# Strain along [001] under uniaxial stress and the effective hole mass of InCu7O4 (C2/m)

Search for the strain along [001] under uniaxial stress that brings the effective hole mass of InCu7O4 (C2/m) to 1.455 mₑ, within 0.003 mₑ. The values are calculated with PBE in the unnamed plane-wave code. The calculations can be done at -1, -0.5, 0, +0.5 and +1 % and at no other setting.

First run: 0 %, giving 1.462 mₑ. The result exceeds the target. To find the direction, a second run is made at +0.5 %. Result: 1.486 mₑ.

The step went the wrong way. At -0.5 %, on the opposite side, the value is 1.446 mₑ. No setting reaches 1.455 mₑ within the tolerance. The two neighbouring settings -0.5 % and 0 % give results on either side of it. Of these, 0 % is closer, with 1.462 mₑ. Drawing a straight line between the results gives roughly -0.22 %.